Using SIESTA 5.4.2 with PBE, several runs were made to find the pressure at which Co4Si3Ge (R3) has a lattice parameter a of 6.319 Å, allowing a difference of 0.004 Å. No settings other than 0, 2.5, 5 and 7.5 GPa can be used in the calculations.

At 0 GPa, the first calculation gives 6.341 Å. Because pressure usually shortens the lattice parameters, and the value at this point is too high, it makes sense to move to 5 GPa. This run gave 6.294 Å. Drawing a straight line through the last two results puts the target at about 2.3 GPa. The closest available setting is 2.5 GPa, and there the value is 6.318 Å. This meets the target of 6.319 Å within the tolerance, and the search ends.